## Which of the crystals that contain indium has the band gap I was after

I searched 8 crystals that contain indium for a band gap of 3.925 eV, with a tolerance of 0.030 eV, calculating one candidate at a time with DD-RSH-CAM in VASP. I took the crystal structures from an earlier relaxation with r2SCAN+D3(BJ) and did not relax them again.

Here are the candidates with their known mean atomic mass:

```
candidate	structure	mean atomic mass (u)
Ga3InS4	Cm	56.5
In4SeS3	P1	79.3
In4Se3S	P1	91.0
GaInS2	C2/m	62.2
InS	R-3m	73.4
In2SeS	R3m	85.2
InS	C2/m	73.4
InH2N	P3m1	32.7
```

In earlier results for crystals that contain indium, the ones with a higher mean atomic mass mostly had a smaller band gap, which is what I used here.

The first run, on In4Se3S, gives 1.760 eV.

To bring the value up, InH2N is chosen for its lower mean atomic mass (32.7 u). Result: 3.938 eV.

So this crystal is the answer, after two runs.